## Data on Zn2TeS (R3m): mean nearest-neighbour distance versus strain along [0001] under uniaxial stress

Calculations with PBE in VASP were used to determine at which strain along [0001] under uniaxial stress the mean nearest-neighbour distance of Zn2TeS (R3m) comes to 2.450 Å, within 0.001 Å. Runs are available at 0, +0.75, +1.5 and +2.25 % and at no other settings, which means the setting in question can only be one of these.

The initial run is made at 0 % and gives 2.441 Å.

It is known that stretching a crystal usually moves its atoms apart. With the current value too low, this pointed the search toward +1.5 %, and the run there gave 2.450 Å. This lies within the tolerance, so the search ends here after two runs.